Exercise: the volume per atom of NaInO (P4/mmm) as a function of the biaxial strain in the (001) plane

Suppose we need NaInO (P4/mmm) with a volume per atom of 16.729 Å³, within 0.070 Å³. Which biaxial strain in the (001) plane achieves this? Calculations with PBE+rVV10L in VASP will tell. Calculations are available only at the following settings: -2.4, -1.2, 0, +1.2 and +2.4 %.

Starting at 0 %, the calculation yields 17.110 Å³. Recall that stretching a crystal usually gives it more volume. The value so far being too high, the next run takes −1.2 %, and the result is 16.740 Å³. With this result inside the tolerance, the search ends after two runs.